The shear modulus of 8 crystals of space group Cmcm is to be calculated with PBE in VASP, one candidate at a time, until one meets 64.24 GPa within 2.00 GPa.

Earlier calculations provide the volume per atom for every candidate, as summarised below.

```
candidate,volume per atom (Å³)
WSiGe,14.553
K2LiSb,36.282
Ge3Pb,28.512
K2LiAs,31.180
MgHf2O5,13.437
Li2AgAs,17.958
Li2AgSb,20.708
Li2AgBi,21.809
```

For crystals of space group Cmcm, earlier results indicate that the shear modulus is mostly lower where the volume per atom is larger, and the search made use of this. The first calculation, for Li2AgAs, yields 13.99 GPa. To raise the result, we choose a crystal with a smaller volume per atom, MgHf2O5 at 13.437 Å³, which gives 65.44 GPa. Since this result lies within the tolerance, the crystal is the one sought, and no further candidates were needed.